Exercise: a search through crystals that contain lithium for a chosen volume per atom

Here we search for a volume per atom of 20.9 Å³, within 0.5 Å³, among 10 crystals that contain lithium. Candidates are calculated one at a time with MACE-MPA-0+D3(BJ) in MACE 0.3.16. The following table gives the known mean atomic mass for each candidate.

| candidate | mean atomic mass (u) |
|---|---|
| SrLi2TaNbO7 (I4mm) | 40.6 |
| LiH (rock salt) | 4.0 |
| LiTaAlBiO6 (P4mm) | 52.0 |
| LiTaO3 (cubic perovskite) | 47.2 |
| LiAsSe2 (Cm) | 60.0 |
| NaLiY2S4 (C2/m) | 42.0 |
| LiTaO3 (R3c) | 47.2 |
| RbLiTa2O6 (Fm-3m) | 55.0 |
| LiInTe2 (I-42d) | 94.2 |
| Li3AuH4O4 (Cm) | 23.8 |

Earlier results tell us something useful here: among crystals that contain lithium, the volume per atom is mostly larger when the mean atomic mass is higher. The choice of candidates follows this trend.

1. Starting with SrLi2TaNbO7, we get a volume per atom of 12.1 Å³.
2. The result is below the target. We therefore pick a crystal with a higher mean atomic mass, LiAsSe2 (60.0 u), and get 20.6 Å³.

We are within the tolerance now, so the search stops here with this crystal after two runs.